Finding the biaxial strain in the (0001) plane that gives Hg2SeS (P3m1) the wanted density

The goal is a density of 7.751 g/cm³ for Hg2SeS (P3m1), with a tolerance of 0.020 g/cm³, and the setting we vary is the biaxial strain in the (0001) plane. Each run is an r2SCAN calculation in the unnamed plane-wave code. The set of possible runs is limited to -3.6, -2.4, -1.2 and 0 %.

We start at -2.4 % and get 7.858 g/cm³.

The value so far is too high. We know that stretching a crystal usually lowers its density, so the next setting should lie on the side that corrects this. That points to -1.2 %, which gives 7.756 g/cm³.

Since this is within the tolerance of the target value, there is no need for another run.